Finding the strain along [110] under uniaxial stress at which WSi2 (I4/mmm) reaches a target transverse strain

We now ask at which strain along [110] under uniaxial stress the transverse strain of WSi2 (I4/mmm) reaches -0.29 %, to within 0.03 %, and we answer this with calculations using PBEsol in VASP 6.6.1. In answering this, we are restricted to the settings at which a run can be made, namely -2.4, -1.2, +1.2 and +2.4 %.

The search opens with a run at +1.2 %, which gives -0.16 %. To correct a value that is too high, we use the fact that a crystal that is stretched in one direction usually shrinks across it. It points to +2.4 % as the next setting, for which we find -0.30 %. The run at +2.4 % gives -0.30 %, which meets the target, so we stop here after two runs.